Which of 11 crystals that contain phosphorus has a Grüneisen parameter of 0.679, within 0.040? The Grüneisen parameter is calculated for one candidate at a time, with PBEsol in VASP 6.6.1.

The formation energy of every candidate is known from earlier calculations. Here they are.

```
candidate,formation energy (eV/atom)
In3AsP2 (I-4m2),-0.194
Al4Sb3P (P-43m),-0.181
LaNi2P2 (I4/mmm),-1.084
Ga2AsP (P3m1),-0.341
InB3P4 (P-4m2),-0.123
Al3Sb2P (Imm2),-0.229
BP (zinc blende),-0.437
TaP (I4_1md),-1.018
Al2AsP (I-42d),-0.502
TaNbP2 (Pc),-1.066
GaInP2 (P3m1),-0.261
```

Among crystals that contain phosphorus, earlier results link formation energy and Grüneisen parameter. A higher formation energy mostly means a smaller Grüneisen parameter. We pick candidates on that basis.

First candidate: LaNi2P2. Result: 2.236. The result is above the target. We pick a crystal with a higher formation energy. This is InB3P4, at -0.123 eV/atom. It gives 0.490. A straight line through the last two results puts the target at a formation energy of about -0.227 eV/atom. Of those left, Al3Sb2P comes nearest, with -0.229 eV/atom. It gives 0.481. The result for Al3Sb2P moved away from the target. This goes against the rule of thumb. So the formation energy is not all that counts. The search goes on. To raise the value, BP was calculated next, its formation energy being -0.437 eV/atom and thus lower. The result was 0.689. BP gives 0.689, within the tolerance. Done after four runs.